Which of the crystals of space group R3 meets the band gap requirement

Among 12 crystals of space group R3, the task is to find one with a band gap of 1.93 eV, within 0.20 eV. The band gap is calculated with LDA in GPAW 26.7.0, one candidate at a time. Previous calculations provide the formation energy for all candidates, summarised here.

| candidate | formation energy (eV/atom) |
|---|---|
| Ni3SeS | −0.4391 |
| Fe4Si3Sn | −0.3814 |
| Zr3Si3N8 | −1.4297 |
| MgZnSn2O6 | −2.1517 |
| Ru4Si3Ge | −0.5655 |
| Ag2BiAsO6 | −0.9262 |
| Fe3RuC4 | 0.4504 |
| Mg2SiGeO6 | −2.7960 |
| LaLuScAlO6 | −3.7343 |
| SnPbBi2O6 | −1.5289 |
| Ru2SnPbO6 | −1.2994 |
| Ge7C | 0.3554 |

Since earlier results for crystals of space group R3 mostly pair a higher formation energy with a smaller band gap, the formation energy of each candidate serves as a guide to its band gap.

First, Mg2SiGeO6 is calculated, giving 4.88 eV.

That is too high. A candidate with a higher formation energy is needed, so Ag2BiAsO6 (−0.9262 eV/atom) comes next and gives 0.00 eV.

A straight line through the last two results puts the target at a formation energy of about −1.6657 eV/atom. Of the candidates left, SnPbBi2O6 comes nearest, at −1.5289 eV/atom, and it gives 2.03 eV.

This is the crystal the search was looking for.